### Data for Ga5In2As7 (Cm): minimum direct gap against biaxial strain in the (100) plane

For Ga5In2As7 (Cm), the biaxial strain in the (100) plane is to be found at which the minimum direct gap equals 0.62 eV to within 0.02 eV. The question is answered by calculations with r2SCAN, using GPAW. No settings other than -2.4, -1.2, 0, +1.2 and +2.4 % were considered in the calculations.

A first run is made at 0 %. It gives 0.55 eV. The result lies below the target. To find the direction, a second run is performed at -1.2 %, which yields 0.62 eV. The search ends at -1.2 %, where 0.62 eV meets the target. Two runs were needed.